Which of 12 crystals that contain tin has an effective hole mass of 1.700 mₑ, within 0.080 mₑ? The effective hole mass is calculated with PBE in the unnamed plane-wave code, one candidate at a time.

Earlier calculations already give the band gap of each candidate. The table below lists them.

```
candidate      structure  band gap (eV)
K2SnPbCl6         P4/mmm           1.40
HfTiNi2Sn2        Pmn2_1           0.41
Sr2HfSnO6          Fm-3m           3.78
Ti2SnPbO6         P4/mmm           1.31
HfCd2SnO6             R3           1.84
HfSi2SnO8           Imm2           2.67
ZrHf2SnS8          I-42m           0.95
HfSi4Ge2SnO16         C2           3.74
Ti2Sn3O10        P-42_1m           1.51
MgCdSn2O6             R3           1.64
HfSi2SnO8          I-4m2           2.62
BaSnS3          P6_3/mmc           0.47
```

Past calculations on crystals that contain tin point to a trend. A larger band gap mostly comes with a larger effective hole mass. This guides the choice of candidates.

The first candidate is HfTiNi2Sn2. Its effective hole mass comes out at 0.740 mₑ. This is below the target. A candidate with a larger band gap should help, and K2SnPbCl6 has one, at 1.40 eV. Its result is 0.151 mₑ. With K2SnPbCl6, the value went the wrong way. The band gap clearly does not tell the whole story. We continue. To raise the value, the next candidate is HfSi2SnO8 (Imm2), with a larger band gap, namely 2.67 eV. Its result is 1.670 mₑ. This crystal matches 1.700 mₑ closely enough. The search is over.